We calculate the formation energy of 12 crystals that contain hafnium one after the other with PBE in SIESTA 5.4.2, until a value lies within 0.1000 eV/atom of -0.5326 eV/atom. Known values of mean atomic mass for all candidates:

```
candidate	structure	mean atomic mass (u)
Hf2SiSnO8	Cmm2	52.6
HfW5N6	C2/m	98.5
Zr3HfO8	P1	48.3
Ba2HfTiO6	Amm2	59.7
Hf4TiCN4	R3m	83.0
Zr2HfSnO8	Pmm2	50.6
Zr2HfVO8	Pmm2	45.0
HfO2	P4_2/mnm	70.2
Hf3Al2Pb3C2	P-4m2	123.5
ZrHfSn2O6	P4/mmm	60.3
HfMoO5	C2	50.6
HfZn2SiO6	R3	43.3
```

The search draws on a trend seen earlier for crystals that contain hafnium: a higher mean atomic mass mostly comes with a higher formation energy.

First, HfW5N6 is calculated. Its formation energy is -0.3780 eV/atom. Since the value is above the target, the next candidate has a lower mean atomic mass: HfO2 at 70.2 u, giving -3.5283 eV/atom. That is too low, so a crystal with a higher mean atomic mass comes next: Hf4TiCN4, with a mean atomic mass of 83.0 u. It gives -1.7404 eV/atom. No untried candidate has a mean atomic mass between 83.0 u and 98.5 u, the range that the results and the search rule point to. The search therefore ends without a result after three runs. The closest computed value was HfW5N6's, -0.3780 eV/atom.